# Locating a prescribed effective hole mass within crystals of three elements

The aim is to find, among 10 crystals of three elements, one with an effective hole mass of 3.43 mₑ, within 0.07 mₑ. Candidates are calculated one after the other with PBE+U in Quantum ESPRESSO. The geometries had been relaxed with PBEsol before the present calculations.

Known values of the band gap, from previous calculations, for all candidates:

| candidate | band gap (eV) |
|---|---|
| Na2CrO4 (Cmcm) | 2.91 |
| FeSeS (P2/m) | 0.63 |
| Li2CrO4 (Cmcm) | 2.55 |
| MnCdTe2 (P3m1) | 0.91 |
| Cu4BrN (P-43m) | 1.06 |
| MgZn2Se3 (I-4m2) | 1.80 |
| MgZn2O3 (I-4m2) | 1.93 |
| MnCd2S3 (Imm2) | 0.97 |
| FeSeS (P2_12_12) | 0.92 |
| Cu4NCl (P-43m) | 1.18 |

Previous results on crystals of three elements indicate that the effective hole mass is mostly larger when the band gap is larger. This trend directs the search.

1. For FeSeS (P2_12_12), the first candidate, the effective hole mass is 0.52 mₑ.
2. The result falls short of the target. Next comes Na2CrO4, whose band gap is larger at 2.91 eV. Result: 3.44 mₑ.

The search ends with this crystal.